The aim of this part was to find the biaxial strain in the (0001) plane at which the strain normal to the plane of ScAlInN3 (P3m1) reached 0.368 %, within 0.050 %. To answer this, calculations were run with PBEsol in ABINIT. Because runs were possible at -1, -0.5, +0.5 and +1 % only, the search was restricted to this set of settings.

The first setting tried was -1 %, and the result was 0.454 %. At this point the value was too high. From physics, a crystal that is stretched in a plane usually gets thinner across it. Following this, +0.5 % was run next and gave -0.226 %. Since the target fell between the values at -1 % and +0.5 %, I chose -0.5 %, which lies between them. This gave 0.227 %. No setting met the tolerance. Neighbouring settings -1 % and -0.5 % gave results on either side of 0.368 %, yet both were too far from it. Of the two, -1 % came closest with 0.454 %. Interpolating linearly between them gave an estimate of about -0.81 %.